Calculations with LDA, done in VASP 6.6.1, are used to find the biaxial strain in the (001) plane at which the volume per atom of GeC (rock salt) comes to 10.374 Å³, within a tolerance of 0.030 Å³. For reference, the available settings are -3, -1.5, 0, +1.5 and +3 %, and no others.

The first run, at -1.5 %, gives 10.052 Å³. The current value is too low. From physics, stretching a crystal usually gives it more volume, so the search steps to +1.5 %. This gives 10.392 Å³. That is close enough to the target of 10.374 Å³, and the search stops here.